Setting the pressure so that LiH3CO3 (Pna2_1) has the required lattice parameter c

The lattice parameter c of LiH3CO3 (Pna2_1) is to be brought to 4.7355 Å, within 0.0070 Å, by choosing the pressure. Each run is an r2SCAN+D3(BJ) calculation in VASP. Only 0, 1, 2 and 4 GPa may be used as settings for the runs.

The first run, at 0 GPa, gives 4.7534 Å. At present the value is too high. It is known that pressure usually shortens the lattice parameters, so the search moves to 1 GPa. This gives 4.7195 Å. The target of 4.7355 Å falls between the results for 0 GPa and 1 GPa, which are adjacent settings, yet neither result is within the tolerance. We therefore report the closest, 1 GPa, at 4.7195 Å. Linear interpolation between the two places the target at roughly 0.5 GPa.